The share of Sb replaced by Bi at which the lattice parameter c of Sb4Te3Se3 (C2/m) equals 7.35 Å within 0.01 Å is sought. Calculations are carried out with PBE+D3(BJ) in VASP. Only the settings 0, 25, 50, 75 and 100 % are available for runs.

The search is started at 50 %, where 7.30 Å is found.

Because a single run gives no indication of how the setting should be changed to raise the value, a second run is performed at 100 %. The result is 7.39 Å.

A straight line through the last two runs reaches the target at about 78 %. The nearest available setting, 75 %, is used next and gives 7.35 Å.

This result is accepted as within the tolerance, and the search is concluded.